I looked for the pressure at which the Fermi velocity of HgO (rock salt) hits 3.428 ×10⁵ m/s (tolerance 0.010 ×10⁵ m/s), using HSE06 in VASP. Geometries come from an earlier relaxation with r2SCAN. Runs are only available at 0, 4, 8, 12 and 16 GPa.

The first run, at 0 GPa, gives 3.287 ×10⁵ m/s.

Since the starting run used an extreme setting and fell short, everything left lies on one side of it. 4 GPa is next and gives 3.360 ×10⁵ m/s.

The last two runs, joined by a straight line, put the target near 7.7 GPa. The closest available, 8 GPa, gives 3.424 ×10⁵ m/s.

That is within the tolerance, so the search stops here.